Step by step: screening crystals that contain sulfur for their Debye temperature

We want to find, among 15 crystals that contain sulfur, a crystal with a Debye temperature of 262 K, allowing 7 K either way. The Debye temperature is calculated for one candidate after another with PET-OMAD-S in UPET. The table below gives the mean atomic mass of each candidate, which we know beforehand.

| candidate | structure | mean atomic mass (u) |
|---|---|---|
| Be4TeS3 | P-43m | 32 |
| LaSc2S4I | P4/mmm | 60 |
| Mg3PbS4 | Pm-3m | 51 |
| ZnCd2HgSe2S2 | R3m | 89 |
| K7NaS4 | P-43m | 35 |
| Zn4CdS5 | I-4m2 | 53 |
| RbLiS | P4/nmm | 41 |
| Ge4TeSe2S | C2/m | 76 |
| Mg3Cd2Se2S3 | R3m | 55 |
| Zn5SeS4 | Cm | 53 |
| Cd4Se3S | Cm | 90 |
| GeS | R3m | 52 |
| GaInSeS | Pm | 74 |
| MgIn4CdS8 | F-43m | 61 |
| Cu4BiSb3S8 | Pm | 68 |

A useful pattern from earlier results: among crystals that contain sulfur, a higher mean atomic mass mostly comes with a lower Debye temperature. We will use this as a guide.

1. Starting with Zn4CdS5, we get a Debye temperature of 316 K.
2. The result is above the target. Following the rule of thumb, we move to a higher mean atomic mass and choose MgIn4CdS8 (61 u), which gives 264 K.

This crystal matches the target closely enough, and the search is complete.